Which pressure gives NbN (NiAs type) the wanted lattice parameter a

The aim is to find the pressure at which NbN (NiAs type) has a lattice parameter a of 2.948 Å, to within 0.002 Å. Calculations use PBEsol in the unnamed code. The available runs cover 0, 4, 8 and 12 GPa and no other settings.

Starting from 0 GPa, the calculation returns 2.959 Å. The value so far is too high. Since pressure usually shortens the lattice parameters, the next run moves to 8 GPa. It gives 2.937 Å. The straight line through the last two results meets the target at roughly 4.0 GPa. Running at the nearest setting, 4 GPa, gives 2.948 Å. The result is close enough to 2.948 Å, and no further runs are needed.